Task: find which of 10 crystals that contain gallium has a maximum zone-centre phonon frequency without LO shift of 336.3 cm⁻¹, within 20.0 cm⁻¹. Maximum zone-centre phonon frequency without LO shift is calculated one candidate at a time with PBEsol in VASP. The table lists the bulk modulus of every candidate, taken from earlier calculations.

| candidate | bulk modulus (GPa) |
|---|---|
| Sc2GaCo (P4/mmm) | 101 |
| Ga3SbP2 (I-4m2) | 71 |
| GaB2SbP2 (P3m1) | 108 |
| GaIn3P4 (P-43m) | 71 |
| Al3GaAs3P (R3m) | 75 |
| ScGaCu2O4 (P-3m1) | 154 |
| YGaO3 (Pnma) | 192 |
| Zr2GaSb3 (P-4m2) | 102 |
| GaInO2 (R-3m) | 145 |
| Al3Ga2AsP4 (Cm) | 83 |

Among crystals that contain gallium, a higher bulk modulus has mostly gone with a higher maximum zone-centre phonon frequency without LO shift in earlier results. The search uses this to choose candidates.

Candidate one, Al3GaAs3P, yields 432.4 cm⁻¹. The result is above target. Next is Ga3SbP2, with a lower bulk modulus of 71 GPa, giving 343.2 cm⁻¹. The result lies within the tolerance, so the search stops at this crystal.